The aim was a volume per atom of 16.391 Å³ for CsGaO2 (Fd-3m), with a tolerance of 0.100 Å³, reached by varying the pressure. All runs were done in UPET 0.3.1 at the PET-MAD-S 1.6 level. Runs were available for 0, 5, 10 and 15 GPa, and only for these.

The run at 0 GPa came first and yielded 18.551 Å³.

The result up to this point was too high, and pressure lowers the volume per atom. The search accordingly moved to 10 GPa, where the value was 16.955 Å³.

A straight line through the last two runs reached the target at about 13.5 GPa. The nearest available setting was 15 GPa, which gave 16.372 Å³.

Since this met the target within the tolerance, the search was complete after three runs.